### Screening crystals that contain nitrogen by formation energy

Target: a formation energy of 0.204 eV/atom, within 0.050 eV/atom, among 15 crystals that contain nitrogen. Candidates were calculated one by one with rev-vdW-DF2 in VASP 6.6.1. Earlier calculations give the volume per atom of each candidate:

```
candidate          volume per atom (Å³)
BaRuN2 (R3m)                     17.053
AlB4AsN4 (Cm)                    11.967
NaBiHN (R3m)                     15.756
Al4B4PN7 (Pmm2)                  12.246
Al3B5N8 (Imm2)                   10.160
In3B3AsN5 (P3m1)                 11.621
GaN5O14 (I-4)                    12.502
TiNbCr2N2 (P4mm)                 10.769
InAlN2 (P3m1)                    12.257
MoN (I4/mmm)                     11.559
InB2N3 (P6_3/mcm)                12.186
B5Sb3N8 (Pmm2)                   13.209
VNiBr2N2 (P-6m2)                 16.343
Hf3Nb3CN5 (P4mm)                 11.348
AlGa3Sb2N2 (Cm)                  18.745
```

Among earlier results for crystals that contain nitrogen, those with a larger volume per atom mostly have a higher formation energy, which guides the choice here. The first candidate is MoN, with a formation energy of −0.323 eV/atom. That is too low, so next is a crystal with a larger volume per atom: B5Sb3N8, at 13.209 Å³. It gives 0.016 eV/atom. Since the value falls short, we chose NaBiHN, with a larger volume per atom of 15.756 Å³, and obtained 0.147 eV/atom. The last two results, taken on a straight line, point to a volume per atom near 16.864 Å³. Next is BaRuN2, closest at 17.053 Å³. It gives 0.209 eV/atom. This is the crystal sought, so the search ends here.